Which biaxial strain in the (100) plane gives TaNbW2As8 (Cm) a mean nearest-neighbour distance of 2.567 Å, within 0.002 Å? To find out, we calculate the mean nearest-neighbour distance with PET-MAD-S 1.6 in UPET 0.3.1 at several settings. Only the settings -3, -2, -1 and 0 % are open to calculation, and no values in between can be tried.

Starting at -2 %, we find 2.550 Å. So far the value is too low. Physics gives a clear hint here: stretching a crystal usually moves its atoms apart. Following that hint, we move to 0 % and obtain 2.581 Å. By a straight-line estimate from the two latest runs, we need about -0.9 %. The closest setting is -1 %, which gives 2.567 Å. That is close enough to the target of 2.567 Å, so we stop.